Solution: the share of Cd replaced by Hg needed for a given volume per atom of ZnCd2Te3 (Cc)

The task is to find the share of Cd replaced by Hg at which ZnCd2Te3 (Cc) has a volume per atom of 31.871 Å³, to within 0.009 Å³. The volume per atom is calculated with Stillinger-Weber in LAMMPS 22 Jul 2025. We are restricted to runs at 0, 25, 50, 75 and 100 %.

At 50 %, the first calculation gives 31.916 Å³. Since the result is too high and one point alone does not give a direction, a second run follows at 0 %. The result is 32.008 Å³. The linear estimate from the last two runs is about 74 %. The closest setting we can use is 75 %, and there the result is 31.871 Å³. This is within the tolerance of the target, so the search ends here.